In this example we wanted to know at which biaxial strain in the (001) plane the mean nearest-neighbour distance of MgCd2HgS4 (I-42m) reached 2.4848 Å, within 0.0004 Å. We answered this with r2SCAN calculations in the unnamed plane-wave code. We could only run calculations at -1, -0.5, 0, +0.5 and +1 %, so we limited the search to these settings.

At -0.5 %, the first calculation gave 2.4856 Å.

We were too high at this stage. Since stretching a crystal usually moves its atoms apart, we moved to -1 %, on the side that should correct this. That run gave 2.4834 Å. We had run out of settings to try. The two neighbouring settings -1 % and -0.5 % bracketed the target of 2.4848 Å, yet both missed the tolerance. Of the two, -0.5 % came closer, giving 2.4856 Å. A linear estimate between them put the target at roughly -0.68 %.